Which of 14 bromine-doped crystals has a substitution energy of 0.870 eV, within 0.200 eV? I calculate the substitution energy with HSE06 in the unnamed plane-wave code, one candidate at a time. Earlier calculations give the distance to the site's neighbours for each candidate, as listed here.

| candidate | crystal structure | defect | mean distance to neighbours (Å) |
|---|---|---|---|
| RuO2 | P4_2/mnm | Br-doped, cell of 24 atoms | 2.2641 |
| CdSe | rock salt | Br-doped, cell of 32 atoms | 2.9696 |
| HfNb3O6 | R-3 | Br-doped, cell of 40 atoms | 2.6386 |
| BaScCuSe3 | Cmcm | Br-doped, cell of 36 atoms | 2.8235 |
| HfC | rock salt | Br-doped, cell of 32 atoms | 2.5470 |
| CuAsS | Pnma | Br-doped, cell of 24 atoms | 2.6269 |
| BaTiO3 | R3m | Br-doped, cell of 35 atoms | 2.4882 |
| CuInS2 | P-4m2 | Br-doped, cell of 32 atoms | 2.8250 |
| ZnS | P6_3mc | Br-doped, cell of 32 atoms | 2.6810 |
| MoP2 | Cmc2_1 | Br-doped, cell of 36 atoms | 2.3787 |
| ZnCd5Se2S4 | Cm | Br-doped, cell of 24 atoms | 2.8576 |
| PdTe | NiAs type | Br-doped, cell of 32 atoms | 2.8993 |
| CdGeP2 | I-42d | Br-doped, cell of 32 atoms | 2.8148 |
| CdCu2GeS4 | Pmn2_1 | Br-doped, cell of 32 atoms | 2.6582 |

To pick candidates, I rely on what earlier results show for bromine-doped crystals: those with a larger distance to the site's neighbours mostly have a lower substitution energy.

I start with Br-doped MoP2. The calculation gives 2.712 eV. The result is above the target. I therefore choose Br-doped CuAsS, with a larger distance to the site's neighbours of 2.6269 Å, and get 1.024 eV. This is the crystal I was looking for, so the search ends after two runs.